**Finding the pressure that gives Si3Sn2Pb2C3 (R3m) a chosen density**

The pressure is adjusted until the density of Si3Sn2Pb2C3 (R3m) lies within 0.06 g/cm³ of 8.01 g/cm³. Each run uses PBEsol as implemented in CP2K 2026.2. Only the settings 0, 4, 8, 12 and 16 GPa are accessible in the calculations.

The search begins at 4 GPa, which gives 7.24 g/cm³. It is known that pressure raises the density. With the current value too low, this fixes the side on which the next setting lies. The run at 12 GPa gave 7.77 g/cm³. A straight line through the last two runs reaches the target at about 15.6 GPa. The nearest available setting is 16 GPa, which gives 7.99 g/cm³. This result lies within the tolerance, so the search ends here.